**BeCd2HgTe4 (Pm): setting the band gap by biaxial strain in the (010) plane**

The question is which biaxial strain in the (010) plane brings the band gap of BeCd2HgTe4 (Pm) to 0.46 eV, within 0.01 eV. Calculations with PBE in VASP answer it. The set of possible settings is limited to -1.5, -0.75, 0, +0.75 and +1.5 %.

Starting at 0 % yields 0.56 eV.
The value exceeds the target. One run cannot show which way to go. A second run at -0.75 % gives 0.63 eV.
Fitting a straight line to the last two points puts the target at about +1.07 %. The run at +0.75 %, the nearest option, gives 0.49 eV.
The direction was right, the step too short. So the search continues to +1.5 %. The result is 0.42 eV.
No setting meets the target. The neighbouring settings +0.75 % and +1.5 % bracket 0.46 eV. Neither result is within the tolerance. The closer one is +0.75 %, at 0.49 eV. A straight line between the two reaches 0.46 eV at about +1.07 %.

Run log, in order of execution:

\begin{tabular}{lr}
\hline
strain (\%) & band gap (eV) \\
\hline
0 & 0.56 \\
-0.75 & 0.63 \\
0.75 & 0.49 \\
1.5 & 0.42 \\
\hline
\end{tabular}